Crystals that contain boron screened for a given Young's modulus

The aim was to find which of 12 crystals that contain boron had a Young's modulus of 468.1 GPa, within 20.0 GPa. The Young's modulus was calculated for one candidate at a time with PBEsol in GPAW. Each candidate's formation energy, known from previous calculations, is shown in the table below.

| candidate | structure | formation energy (eV/atom) |
|---|---|---|
| NaBH4 | P4_2/nmc | -0.3348 |
| BN | wurtzite | -1.3390 |
| Lu2HfB6 | R-3m | -0.8574 |
| LuB6 | Pm-3m | -0.2729 |
| Al2BSbAs2 | Imm2 | -0.0973 |
| Mg2HfB6 | R-3m | -0.3782 |
| In2BP3 | I-4m2 | 0.0395 |
| Al2BSbAs2 | I-4m2 | 0.0750 |
| HfB2 | P6/mmm | -1.0773 |
| GaB2SbAs2 | I-4m2 | 0.1455 |
| MoB2 | P6/mmm | -0.3463 |
| YB2C2 | P4/mbm | -0.5063 |

Among crystals that contain boron, earlier results had shown that the Young's modulus was mostly lower where the formation energy was higher. The candidates were picked with this in mind.

The search began with NaBH4, which gave 33.2 GPa. The result was too low. Next came HfB2, with a lower formation energy of -1.0773 eV/atom, which gave 579.8 GPa. From the last two results, a linear estimate placed the target near a formation energy of -0.9256 eV/atom. The candidate closest to this, Lu2HfB6 with -0.8574 eV/atom, gave 475.9 GPa. This crystal met the target within the tolerance, so the search ended here.